Which of 12 crystals of space group P3m1 that contain sulfur has a density of 3.472 g/cm³, within 0.200 g/cm³? To answer this, the density is computed with vdW-DF-cx, using SIESTA, for one candidate at a time. For all candidates, the mean atomic mass is available in advance, as shown below.

```
candidate   mean atomic mass (u)
SnSeS                      76.58
Ag2SnPbS5                  77.99
MgZn3S4                    43.59
Mo2Se3S                    76.81
MgCdSeS                    61.94
W4Te3S5                   106.54
Zr2Se3S                    75.24
Ta2W2Se5S3                101.72
Zr2W2Se5S3                 86.76
ScInCS                     50.96
ScInSiS                    54.98
ScInGeS                    66.12
```

For crystals of space group P3m1 that contain sulfur, earlier results show a general trend: where the mean atomic mass is higher, the density is mostly higher. This trend guides the choice.

The calculation for Ta2W2Se5S3, the first candidate, gives 8.395 g/cm³. Because the last result is too high, the search moves to a crystal with a lower mean atomic mass, namely ScInCS (50.96 u). The result is 4.070 g/cm³. A straight line fitted to the previous two results reaches the target at a mean atomic mass of about 43.94 u. Of those not yet calculated, MgZn3S4 (43.59 u) comes nearest and yields 3.467 g/cm³. For MgZn3S4, the result of 3.467 g/cm³ agrees with 3.472 g/cm³ within the tolerance, completing the search after three runs.